**Which biaxial strain in the (100) plane brings SiGe (Imm2) to the wanted minimum direct gap?**

The task is to find the biaxial strain in the (100) plane that brings the minimum direct gap of SiGe (Imm2) to 1.62 eV, within 0.01 eV. Calculations with HSE06@PBE in GPAW answer it. All structures have already been relaxed with PBEsol, and we use them as they are. We restrict the search to -2.25, -1.5, -0.75 and 0 %, since the setup allows runs at these settings only.

The first result is 1.69 eV, at 0 %.

At the outermost setting the first run gives a value that is too high. The remaining candidates all lie on one side, and the next run, with -0.75 %, gives 1.62 eV. We meet the target of 1.62 eV at -0.75 %, with 1.62 eV. This takes two runs altogether.